### Finding the pressure at which WMoBr2N2 (P-6m2) has the desired volume per atom

Calculations with PBE+D3(BJ), run in VASP, are used to find the pressure that gives WMoBr2N2 (P-6m2) a volume per atom of 13.21 Å³ within 0.08 Å³. The runs are restricted to the settings 0, 5, 10, 15 and 20 GPa. Intermediate values cannot be computed.

Starting at 15 GPa, the result is 13.03 Å³. As pressure lowers the volume per atom, and the present result is too low, the setting 10 GPa lies on the appropriate side. Its run gives 13.41 Å³. The settings 10 GPa and 15 GPa are adjacent, and the target, 13.21 Å³, falls between their results. Neither lies within the tolerance, so the search ends without a match. The nearest result is that of 15 GPa, 13.03 Å³. Linear interpolation places the target at about 12.6 GPa.